Using PW91 in SIESTA, the mean nearest-neighbour distance of ScAlN2 (P3m1) is calculated at several values of the biaxial strain in the (0001) plane until it comes to 1.962 Å, within 0.001 Å. Possible runs are restricted to the settings 0, +0.8, +1.6 and +2.4 %.

A first calculation at 0 % gives 1.958 Å. Current value: too low. Because stretching a crystal usually moves its atoms apart, the search moves toward +1.6 %. Result: 1.965 Å. A straight line through the last two runs reaches the target at about +0.91 %. The nearest available setting is +0.8 %, which gives 1.962 Å. With 1.962 Å at +0.8 %, the target is met. In total three runs were made.